PBEsol calculations in the unnamed code locate the pressure that gives Nb4VC5 (R-3m) a volume per atom of 10.541 Å³, within 0.010 Å³. The available runs cover 0, 2, 4 and 6 GPa and no settings in between.

We start at 6 GPa and obtain 10.385 Å³. The current result is too low, and pressure lowers the volume per atom. The search therefore tries 4 GPa next and obtains 10.446 Å³.

A straight line through the last two runs reaches the target at about 0.9 GPa. The nearest available setting is 0 GPa, which gives 10.575 Å³. With the target bracketed by 0 GPa and 4 GPa, the next setting is 2 GPa. It returns 10.509 Å³. The available settings do not include one that hits the target. Settings 0 GPa and 2 GPa are adjacent and their results enclose 10.541 Å³, but both miss the tolerance. Setting 2 GPa gives the closer value, 10.509 Å³. A straight line through the two results crosses the target at about 1.0 GPa.